At which biaxial strain in the (001) plane does the in-plane stress of ZnCdO2 (P-4m2) reach 0.51 GPa, within 0.10 GPa? This is answered by calculations with LDA in SIESTA 5.4.2. The setting can take only the values -2.4, -1.2, +1.2 and +2.4 %, and each run uses one of these.

Starting at -2.4 %, the calculation gives -1.60 GPa. The current value is too low, and more stretching needs more tensile stress. Accordingly, +1.2 % is chosen next. It gives 0.57 GPa.

This is within the tolerance, so the search ends. By interpolation, 0.51 GPa itself corresponds to about +1.10 %.